Among 8 crystals of two elements, we look for one with a volume per atom of 15.97 Å³ within 0.40 Å³. The volume per atom is calculated for one candidate at a time with PBEsol+D4 in GPAW.

The table gives the known mean atomic mass for every candidate.

```
candidate  structure  mean atomic mass (u)
TaSe2      CdI2 type                112.96
IrSn2       fluorite                143.21
SiC         wurtzite                 20.05
PtSe2      CdI2 type                117.67
MoS2           P-3m1                 53.36
LiCl       rock salt                 21.20
BN          wurtzite                 12.41
CdO2       CdI2 type                 48.14
```

We rely on a trend found in earlier results for crystals of two elements. A higher mean atomic mass there mostly comes with a larger volume per atom. This trend informs which candidate to try.

1. For IrSn2, the first candidate, the volume per atom is 20.76 Å³.
2. This result is too high, so the next candidate should have a lower mean atomic mass. It is TaSe2, with a mean atomic mass of 112.96 u, and gives 20.42 Å³.
3. The result is above the target. A lower mean atomic mass is chosen next: MoS2, with 53.36 u, which gives 16.25 Å³.

This crystal is the one that was sought. Its value matches the target of 15.97 Å³ within the tolerance.